Adjusting strain along [010] under uniaxial stress to reach a target uniaxial stress for Fe2CoNi (P2/m)

Using PET-OMat-S in UPET, I search for the strain along [010] under uniaxial stress that gives Fe2CoNi (P2/m) a uniaxial stress of 3.42 GPa, with a tolerance of 0.30 GPa. Runs are possible at -2, -1, +1 and +2 %, and at no settings outside this list.

Starting at -2 %, I get -1.87 GPa.

At this point the result was too low. It is known that more stretching needs more tensile stress, so the next run used -1 % and gave -1.15 GPa.

That moved toward the target without reaching it. I continue in the same direction to +1 % and get 1.61 GPa.

A linear estimate from the last two runs puts the target near +2.3 %, so I run at +2 %, the closest setting available. It gives 3.38 GPa.

With that, the target is met and no further runs are needed.